To find the share of In replaced by Al that gives ScIn3O6 (R3) a band gap of 4.620 eV (within 0.200 eV), we ran a series of PBEsol calculations in GPAW 26.7.0. For this question, the choice is limited to 0, 33.3, 50, 83.3 and 100 %, since those are the only settings at which runs are possible.

Run 1 is at 100 % and yields 5.118 eV.

Starting from an extreme setting, the first result was too high. Settings on that side are exhausted by definition, so we move inward to 83.3 %. The result there is 4.188 eV. Neither 83.3 % nor 100 % gives a result within the tolerance, although the target of 4.620 eV falls between them and no setting lies in between. The nearer one is 83.3 %, with 4.188 eV. Linear interpolation suggests the target would be reached at about 91 %.